**Progress on finding the biaxial strain in the (001) plane that gives ZrPt3Si2Ge2 (Pm) the wanted in-plane stress**

We have been determining, by calculation with PET-MAD-S 1.6 in UPET, which biaxial strain in the (001) plane gives ZrPt3Si2Ge2 (Pm) an in-plane stress of -2.512 GPa to within 0.200 GPa. The set of settings we were able to run comprises -2, -1, +1 and +2 % and nothing else.

At +2 %, the first calculation returned 0.796 GPa. Since more stretching needs more tensile stress, and the value found so far was too high, the search shifted to -1 %, where the result was -1.197 GPa.

Following a straight line through the previous two results, we expected to meet the target at about -3.0 %. The closest available setting, -2 %, gave -2.557 GPa. This lies within the tolerance, so the search ended here after three runs.